For TaMoCN (P3m1), we need the shear strain between [0001] and [1-100] at which its Fermi velocity comes to 3.56 ×10⁵ m/s within 0.01 ×10⁵ m/s. We find it with PBE runs in SIESTA 5.4.2. Any run has to use one of 0, +1.2, +2.4 and +3.6 %.

The first run, at 0 %, gives 3.58 ×10⁵ m/s. Starting from an extreme setting left just one direction open once the first value proved too high. Next in line is +2.4 %, which yields 3.52 ×10⁵ m/s. Next, a linear estimate: about +0.8 %. The nearest available setting is +1.2 %, and it gives 3.56 ×10⁵ m/s. This lies within the tolerance of the target, so the search ends after three runs.